### Which of the crystals of space group Cmmm that contain cobalt has the wanted maximum zone-centre phonon frequency without LO shift?

Among 13 crystals of space group Cmmm that contain cobalt, one with a maximum zone-centre phonon frequency without LO shift of 450.2 cm⁻¹, within 8.0 cm⁻¹, is wanted. The calculations are done with MACE-MPA-0 in MACE 0.3.16, candidate by candidate. The table below collects the bulk modulus of the candidates, taken from earlier calculations.

```
candidate   bulk modulus (GPa)
Fe2CoCu                  161.1
TiCo2Mo                  201.8
Fe4Co3Pd                 192.8
Fe2CoRh                  204.5
CoNi2Pd                  194.1
Co2NiPd                  194.6
CoCuO4                   153.7
CoPt3Si8                 151.0
FeCo2Ni                  170.3
NbCo2Mo                  229.9
Fe4Co3Pt                 209.3
CaAl8InCo2                78.2
MnFe4Co3                 179.0
```

In earlier results for crystals of space group Cmmm that contain cobalt, the bulk modulus and the maximum zone-centre phonon frequency without LO shift mostly move in opposite directions, so a higher bulk modulus points to a lower maximum zone-centre phonon frequency without LO shift. This guides the choice.

1. For Fe4Co3Pt, the first candidate, the calculated maximum zone-centre phonon frequency without LO shift is 266.6 cm⁻¹.
2. The value lies below the target. We therefore choose a crystal with a lower bulk modulus, namely CoPt3Si8 (151.0 GPa), which gives 334.2 cm⁻¹.
3. Too low. The next choice is CaAl8InCo2, with a lower bulk modulus of 78.2 GPa, and it yields 445.4 cm⁻¹.

This result meets the tolerance, so this crystal is the one we wanted.